We run GPAW 26.7.0 with PBEsol at several values of the thickness of a film with (010) faces until the electron affinity of Ag2S (Cmcm) lies within 0.02 eV of 4.68 eV. We restrict the calculations to the settings 3.5, 6.9, 10.4 and 13.9 Å, since the setup admits no others.

The first run, at 3.5 Å, gives 3.68 eV. The first run uses the outermost setting and returns a value that is too low, so every remaining candidate lies on one side of it. The next run uses 10.4 Å and gives 4.62 eV.

The direction is right and the step too small. We run next at 13.9 Å, which yields 4.68 eV. The value falls within the tolerance. We stop the search.